The longitudinal speed of sound of crystals of space group P-31m: a screening

Among 12 crystals of space group P-31m, we look for one that reaches a longitudinal speed of sound of 8.620 km/s, within 0.200 km/s, calculating each candidate with PBEsol in the unnamed code.

The table below lists the volume per atom of every candidate, taken from earlier calculations.

| candidate | volume per atom (Å³) |
|---|---|
| Ni2Rh7 | 12.919 |
| Ti6NO2 | 11.847 |
| Y6O | 26.401 |
| CaRh2O6 | 12.356 |
| V6CN2 | 10.321 |
| MgNi5Te6 | 18.854 |
| Ni2Ir7 | 13.380 |
| ThHf2O6 | 13.919 |
| W2N | 12.104 |
| Co7Ni2 | 10.397 |
| Mn2FeAs6C6 | 19.471 |
| Mn2FeP6C6 | 16.557 |

Earlier results for crystals of space group P-31m show that those with a larger volume per atom mostly have a lower longitudinal speed of sound, and this guides the choice of the next candidate. A first calculation for W2N yields 5.591 km/s. The result lies below the target. We therefore turn to V6CN2, whose volume per atom of 10.321 Å³ is smaller, and obtain 8.718 km/s. So the search ends here, with the crystal it looks for.